For MoSiC2 (P-4m2), the biaxial strain in the (001) plane is sought at which the mean nearest-neighbour distance amounts to 1.9355 Å, with a tolerance of 0.0009 Å. Calculations with PET-OMAD-S in UPET serve to find it. The settings open to calculation are restricted to 0, +1, +2 and +3 %.

A first calculation is made at 0 %, giving 1.9238 Å. Because the current result is too low and stretching a crystal usually moves its atoms apart, the search proceeds to +1 %. The value found there is 1.9296 Å. A straight line drawn through the last two points meets the target at about +2.0 %. The next run is carried out at the nearest available setting, +2 %, with the result 1.9354 Å. The deviation from the target of 1.9355 Å is within the tolerance, so the search stops here, after three runs in all.